Selecting from films with (100) faces that contain oxygen by work function

To find a crystal among 14 films with (100) faces that contain oxygen with a work function of 5.74 eV, within 0.10 eV, the candidates were calculated one by one with PBE, using the unnamed code.

The table below lists the mean nearest-neighbour distance of the candidates, as obtained in earlier calculations.

\begin{tabular}{lrrr}
\hline
candidate & crystal structure & film & mean nearest-neighbour distance (Å) \\
\hline
VMnO4(100) & Pmn2\_1 & 7.2 Å & 1.7670 \\
Ir5Se2O8(100) & – & 11 Å, Se at the surface & 2.0224 \\
CoCu2O3(100) & – & 8 Å, Co at the surface & 1.8607 \\
Ir2SO3(100) & – & 9 Å, S at the surface & 2.0138 \\
CaCoCu4O6(100) & – & 8 Å, Ca at the surface & 1.9225 \\
Ca4P2O(100) & I4/mmm & 6.8 Å & 2.5206 \\
TiRuO4(100) & Cmmm & 6.5 Å & 1.8890 \\
Sr4As2O(100) & – & 7 Å, Sr at the surface & 2.7529 \\
GaCoAgO3(100) & Pmn2\_1 & 4.0 Å & 1.9559 \\
CdCoCu4O6(100) & – & 8 Å, Cd at the surface & 1.9255 \\
Y2BiO2(100) & I4/mmm & 7.8 Å & 2.3712 \\
TiVO4(100) & Pmn2\_1 & 8.7 Å & 1.7923 \\
RuWO4(100) & Cmmm & 13.6 Å & 1.9222 \\
Ru3W3Se2O10(100) & – & 10 Å, Se at the surface & 1.9994 \\
\hline
\end{tabular}

Among films with (100) faces that contain oxygen, earlier results had shown that a larger mean nearest-neighbour distance was mostly accompanied by a smaller work function. I used this to choose the next candidate.

Starting with TiVO4(100), the work function was found to be 4.48 eV. Since the result was too low, the next candidate was chosen with a smaller mean nearest-neighbour distance. This was VMnO4(100) (1.7670 Å), which gave 5.71 eV. This crystal met the target within the tolerance, which concluded the search after two runs.